The maximum zone-centre phonon frequency without LO shift as a selection criterion for crystals of space group P-6m2

The task is to find, among 14 crystals of space group P-6m2, one with a maximum zone-centre phonon frequency without LO shift of 275.23 cm⁻¹ ± 20.00 cm⁻¹. Candidates are calculated one after another with PET-OMAD-S in UPET 0.3.1.

Before the search starts, the mean nearest-neighbour distance of the candidates is already available from earlier calculations. The values are collected here.

```json
[
  {"candidate": "ZrHf3N4", "mean nearest-neighbour distance (Å)": 2.2460},
  {"candidate": "Zr4AlCdC2", "mean nearest-neighbour distance (Å)": 2.4801},
  {"candidate": "Pd2TeSe", "mean nearest-neighbour distance (Å)": 2.7002},
  {"candidate": "BaSrHf2S6", "mean nearest-neighbour distance (Å)": 2.6843},
  {"candidate": "Ag6RhIr", "mean nearest-neighbour distance (Å)": 2.7973},
  {"candidate": "YZn3As2P", "mean nearest-neighbour distance (Å)": 2.3894},
  {"candidate": "Zr3MoN4", "mean nearest-neighbour distance (Å)": 2.2071},
  {"candidate": "Ta2V2CN3", "mean nearest-neighbour distance (Å)": 2.0964},
  {"candidate": "TaNb4CN4", "mean nearest-neighbour distance (Å)": 2.2063},
  {"candidate": "Al3Rh", "mean nearest-neighbour distance (Å)": 2.5915},
  {"candidate": "LaAlGe", "mean nearest-neighbour distance (Å)": 2.7460},
  {"candidate": "TiTaWC", "mean nearest-neighbour distance (Å)": 2.3146},
  {"candidate": "AuBiS2", "mean nearest-neighbour distance (Å)": 2.3932},
  {"candidate": "PtRu5", "mean nearest-neighbour distance (Å)": 2.6168}
]
```

Among crystals of space group P-6m2, a larger mean nearest-neighbour distance has mostly gone together with a lower maximum zone-centre phonon frequency without LO shift in earlier results. The search uses this as a guide.

The first run is for ZrHf3N4 and gives 633.47 cm⁻¹. The value is too high. We move to a larger mean nearest-neighbour distance and take Pd2TeSe (2.7002 Å), which gives 189.76 cm⁻¹. From the last two points, a straight line suggests a mean nearest-neighbour distance of about 2.6127 Å. Among those left, PtRu5 is closest at 2.6168 Å. Its result is 264.26 cm⁻¹. This value satisfies the tolerance, and the search among the crystals stops with this one.